# The biaxial strain in the (001) plane that gives Ti3Fe5 (Im-3m) a chosen volume per atom

Here, PBEsol calculations in GPAW 26.7.0 locate the biaxial strain in the (001) plane that gives Ti3Fe5 (Im-3m) a volume per atom of 11.663 Å³ to within 0.020 Å³. Only the settings -3, -2, -1 and 0 % are available for this search.

Starting at 0 %, the calculation gives 12.042 Å³.

The value so far is too high. Since stretching a crystal usually gives it more volume, the search moves to −2 %, which gives 11.764 Å³.

A linear estimate from the last two runs puts the target near −2.7 %. The run at −3 %, the closest setting available, gives 11.651 Å³.

The value falls within the tolerance of the target, which ends the search.

All runs appear below in the sequence in which they were carried out.

```
strain (%)  volume per atom (Å³)
0                         12.042
−2                        11.764
−3                        11.651
```